# Ionisation energy of films with (11-20) faces: selection of a candidate

The aim is to find which of 11 films with (11-20) faces has an ionisation energy of 4.56 eV, within 0.06 eV. The ionisation energy is calculated for one candidate at a time with PBEsol in VASP.

For each candidate, the band gap is already known from earlier calculations and is shown in the table.

```
candidate,crystal structure,film,band gap (eV)
Zn4CdTe5(11-20),R3m,8.7 Å,1.707
CaCdAsBr(11-20),P-6m2,9.6 Å,1.495
GaBSb2(11-20),P3m1,7.9 Å,0.351
GaIn4Sb3As2(11-20),R3m,4.4 Å,1.170
ScInO3(11-20),P6_3/mmc,5.1 Å,1.958
YScO3(11-20),R3c,5.5 Å,3.454
GaAs(11-20),wurtzite,4.0 Å,1.708
ZnCd3Se2S2(11-20),R3m,6.2 Å,1.726
NaLi5P2(11-20),P3m1,6.5 Å,0.943
LiAgCl2(11-20),R-3m,7.4 Å,2.535
Ge3Sn(11-20),R3m,"8.3 Å, H-capped",0.709
```

The choice was guided by earlier results for films with (11-20) faces, in which a larger band gap mostly comes with a higher ionisation energy.

1. For the first candidate, NaLi5P2(11-20), the result is 3.44 eV.
2. Since the value is too low, the next candidate should have a larger band gap. ScInO3(11-20) (1.958 eV) is chosen and gives 5.35 eV.
3. A straight line through the last two results puts the target at a band gap of about 1.538 eV. Of the candidates left, CaCdAsBr(11-20) comes nearest, with 1.495 eV, and it gives 4.53 eV.

This crystal is therefore the one that was looked for.